The question is which of 11 selenium-doped crystals reaches a gap between filled and empty levels of 1.352 eV, to within 0.100 eV. Each candidate is calculated in turn using r2SCAN+D3(BJ)-ATM in the unnamed code.

The table below lists the change in volume per atom of every candidate, taken from earlier calculations.

```json
[
  {"candidate": "MgO", "crystal structure": "rock salt", "defect": "Se-doped, cell of 54 atoms", "change in volume (%)": 2.728},
  {"candidate": "Al2Ga2As3P", "crystal structure": "P-4m2", "defect": "Se-doped, cell of 32 atoms", "change in volume (%)": 0.857},
  {"candidate": "ZnS", "crystal structure": "P6_3mc", "defect": "Se-doped, cell of 48 atoms", "change in volume (%)": 0.629},
  {"candidate": "ZnCdHgS3", "crystal structure": "Cm", "defect": "Se-doped, cell of 36 atoms", "change in volume (%)": 0.703},
  {"candidate": "In6As5P", "crystal structure": "P3m1", "defect": "Se-doped, cell of 48 atoms", "change in volume (%)": 0.909},
  {"candidate": "InSbS", "crystal structure": "C2/m", "defect": "Se-doped, cell of 36 atoms", "change in volume (%)": 0.522},
  {"candidate": "GeBiTe3", "crystal structure": "P-31m", "defect": "Se-doped, cell of 30 atoms", "change in volume (%)": -0.850},
  {"candidate": "KClO3", "crystal structure": "P2_1/m", "defect": "Se-doped, cell of 40 atoms", "change in volume (%)": 1.075},
  {"candidate": "Ca2Ta2O7", "crystal structure": "Fd-3m", "defect": "Se-doped, cell of 44 atoms", "change in volume (%)": 3.467},
  {"candidate": "TiO2", "crystal structure": "Pnma", "defect": "Se-doped, cell of 24 atoms", "change in volume (%)": 8.063},
  {"candidate": "Ba2LaTaO6", "crystal structure": "R-3", "defect": "Se-doped, cell of 30 atoms", "change in volume (%)": 4.457}
]
```

Among selenium-doped crystals, a larger change in volume per atom has mostly come with a larger gap between filled and empty levels in earlier results. The search used this to decide which candidate to try.

Starting with Se-doped Ca2Ta2O7, the calculated gap between filled and empty levels is 2.071 eV.

Because this is too high, we move to a smaller change in volume per atom and calculate Se-doped KClO3, whose change in volume per atom is 1.075 %. This gives 1.265 eV.

The search stopped here, since this crystal gives the required value within the tolerance.